For ZrBeSi (P6_3/mmc), I searched for the biaxial strain in the (10-10) plane that brings the strain normal to the plane to 0.725 % ± 0.070 %. All runs used revTPSS in VASP. Calculations can be carried out at -1.5, -0.75, +0.75 and +1.5 % and at no other setting.

At -0.75 %, the first result was 0.428 %.

The value so far is too low. Since a crystal that is stretched in a plane usually gets thinner across it, I moved to -1.5 %, which gave 0.770 %.

The result lies within the tolerance of the target, so no further runs are needed.

Interpolating between the runs, exactly 0.725 % would be reached at about -1.401 %.